# AlBN2 (P-4m2): finding the right shear strain between [001] and [100] for a target mean nearest-neighbour distance

What shear strain between [001] and [100] puts the mean nearest-neighbour distance of AlBN2 (P-4m2) at 1.702 Å? Within 0.001 Å is good enough. We try settings one by one with PET-MAD-S 1.6+D3(BJ) in UPET. The choices are 0, +1.5, +3 and +4.5 %. Those are the only settings we can run.

We start at +3 %. That gives 1.690 Å.

The value is too low. To see which way it moves, we need a second run. At +4.5 % it's 1.684 Å.

Put a straight line through those two points. The target sits at roughly 0.0 %. We run 0 %, the nearest setting, and get 1.702 Å.

That is inside the tolerance. We end the search after three runs.

Here are all the runs, in the order we made them.

```
strain (%)  mean nearest-neighbour distance (Å)
3                                         1.690
4.5                                       1.684
0                                         1.702
```